The question here concerns MoSnTe4 (P2_1/m): what pressure brings its mean nearest-neighbour distance to 2.8248 Å, give or take 0.0007 Å? Calculations with PBE+D3(BJ), carried out in the unnamed plane-wave code, provide the answer. For this question we are restricted to runs at 0, 1, 2 and 3 GPa.

Starting at 3 GPa, we obtain 2.8104 Å. The result up to this point is too low. It is known that pressure usually brings the atoms closer together, so the setting has to be shifted accordingly, and with 1 GPa the calculation gives 2.8182 Å. If the last two results are joined by a straight line, the target falls at about −0.7 GPa. The closest setting on offer is 0 GPa, which gives 2.8244 Å. This meets the target of 2.8248 Å within the tolerance, and so the search is finished.

For reference, every run discussed so far is collected in the following table, in the order in which it was carried out.

| pressure (GPa) | mean nearest-neighbour distance (Å) |
|---|---|
| 3 | 2.8104 |
| 1 | 2.8182 |
| 0 | 2.8244 |